### Choosing strain along [0001] under uniaxial stress to set the mean nearest-neighbour distance of CdHgTeS (P3m1)

I search for the strain along [0001] under uniaxial stress that brings the mean nearest-neighbour distance of CdHgTeS (P3m1) to 2.623 Å ± 0.001 Å, calculating with PBEsol in VASP. Available settings: -1.2, 0, +1.2 and +2.4 %. Calculations at other settings are not possible.

At 0 %, the result is 2.614 Å.

The value so far is too low. Since stretching a crystal usually moves its atoms apart, I moved to +1.2 %, which gives 2.618 Å.

From a straight line through the last two points, the target lies at roughly +2.7 %. I use +2.4 % and get 2.622 Å.

That is within the tolerance, so the search ends here.